Step by step: setting the lattice parameter c of AlGa3Sb4 (Amm2) with the share of Sb replaced by As

Our goal is a lattice parameter c of 11.7134 Å for AlGa3Sb4 (Amm2), within 0.0400 Å, and the setting we can change is the share of Sb replaced by As. We find it by running PBEsol calculations in GPAW 26.7.0. It helps to know from the start that runs are possible only at 0, 25, 50, 75 and 100 % and at no setting in between.

Our first calculation is at 0 %, and the result is 12.2235 Å. A value that is too high at an extreme setting narrows the search a good deal: only the settings on one side are left. Following this, we move on to 50 %. The calculation gives 11.8059 Å. We are closer now, though not yet there. Continuing the same way to 100 % gives 11.3620 Å. Since the target is between what we found at 50 % and at 100 %, we next run at 75 %, which sits between these settings. The result is 11.6098 Å. Between 50 % and 75 % there is no further setting to try, and the target of 11.7134 Å falls between their results. Since neither lies within the tolerance, no setting matches. Of the two, 50 % comes closest, giving 11.8059 Å. Joining the two results by a straight line, we would reach the target at about 62 %.